# Which of the crystals that contain niobium has the wanted band gap?

The task is to find, among 11 crystals that contain niobium, a crystal whose band gap is 2.0 eV. A deviation of 0.1 eV is allowed. The calculations use WC in GPAW, one crystal after another. The crystal structures were relaxed beforehand with PBEsol. The mean atomic mass is known in advance for each crystal. Here are the values.

```
candidate	structure	mean atomic mass (u)
YScNb2O8	P2	37.31
LaNbO4	Cmmm	49.30
NaNbO3	Cmcm	32.78
Nb4AsP3	Pmm2	67.43
Na3NbS4	P-43m	36.26
TaNbCo6	P-6m2	78.43
TaNb3P4	Pmmm	72.95
NbFeO4	Cmcm	35.46
NbAlF8	Amm2	27.19
Nb2O5	I4/mmm	37.97
NbW2Mo	P4mm	139.13
```

To choose, we look at earlier results for crystals that contain niobium. There, a smaller band gap mostly goes with a higher mean atomic mass.

Start with NbW2Mo. Its band gap is 0.0 eV. The result lies below the target. So we turn to TaNbCo6, which has a lower mean atomic mass of 78.43 u. Its value is 0.0 eV. The value is below the target. The next candidate should have a lower mean atomic mass. We take Na3NbS4, whose mean atomic mass is 36.26 u. The result is 2.8 eV. A straight line through the last two results puts the target at a mean atomic mass of about 48.31 u. Of the crystals left, LaNbO4 comes nearest, with 49.30 u. It gives 2.0 eV. This crystal meets the target of 2.0 eV. We stop after four runs.